Picking one of the point defects in crystals that contain vanadium by its change in volume per atom

Our goal is a crystal with a change in volume per atom of 2.5 %, within 0.1 %, among 9 point defects in crystals that contain vanadium. With PBE+D3(BJ) in the unnamed plane-wave code, we calculate one candidate at a time until we find one.

Earlier calculations already give the distance to the site's neighbours for each candidate, as listed in the following table.

```
candidate  crystal structure                                                                defect  mean distance to neighbours (Å)
VWSe2S2                 P3m1                                            Nb-doped, cell of 24 atoms                           2.5015
VSnS4                   P2/m                                            Sb-doped, cell of 24 atoms                           2.5662
V2TeSeS2                P3m1                                                              8.33% In                           2.8375
V2W2SeS7                  Pm                                            Fe-doped, cell of 24 atoms                           2.3064
V2O5                    Pmmn                                                              12.5% Sn                           2.0469
VMoTeS3                 P3m1                                            Cr-doped, cell of 24 atoms                           2.2998
Ti2VSe2S4               P3m1                                             I-doped, cell of 36 atoms                           2.7687
VSe2               CdI2 type  Sb-doped, +1.5% biaxial strain in the (0001) plane, cell of 24 atoms                           2.7407
VPtTe2Se2                 Pm                                             P-doped, cell of 24 atoms                           2.4400
```

Among point defects in crystals that contain vanadium, earlier results show that the change in volume per atom is mostly larger when the distance to the site's neighbours is larger, which gives us a sensible order in which to test the candidates. We begin the search with Sb-doped VSe2, obtaining a change in volume per atom of -0.3 %. Since we are below the target, the next candidate should have a larger distance to the site's neighbours. We choose V2TeSeS2 with 8.33% In, whose distance to the site's neighbours is 2.8375 Å, and get 2.6 %. This is the crystal we wanted, found after two runs.